## Finding the strain along [1-100] under uniaxial stress that gives GaAlN2 (P3m1) a chosen volume per atom

For GaAlN2 (P3m1), the question is at which strain along [1-100] under uniaxial stress the volume per atom reaches 10.990 Å³, within 0.006 Å³. Calculations with PBEsol in VASP 6.6.1 answer it one run at a time. Only the following settings can be computed: 0, +0.5, +1 and +1.5 %.

The search opens at +0.5 %, with a result of 10.947 Å³. It is known that stretching a crystal usually gives it more volume. Because the result obtained so far is too low, the next run uses +1.5 %, and it yields 11.003 Å³.

One of the runs at +0.5 % and +1.5 % is above the target and the other below it. A run at +1 %, in between, gives 10.975 Å³. No available setting hits the target. The neighbouring settings +1 % and +1.5 % bracket 10.990 Å³, yet both results miss it by more than the tolerance allows. The nearest is +1.5 %, which gives 11.003 Å³, and a linear estimate between them places the target at roughly +1.27 %.